The lattice parameter b of LiCuAu (Imma) is to be brought to 5.4808 Å, within 0.0008 Å, by adjusting the share of Li replaced by Al. Each setting is calculated with PET-MAD-S 1.6 using UPET. Calculations are available only at the following settings: 0, 8.33, 12.5 and 25 %.

The first setting tried is 12.5 %, and the value there is 5.4829 Å. This is too high, and one run does not show which way to move, so a second run is made at 25 %. It gives 5.5175 Å. This is further from the target than before, so 0 %, in the opposite direction, is tried next. It gives 5.4752 Å. With the target bracketed by 0 % and 12.5 %, the next setting is 8.33 %, which lies between them. The value there is 5.4808 Å. That is close enough to 5.4808 Å, and no further runs are made. In total four runs were needed.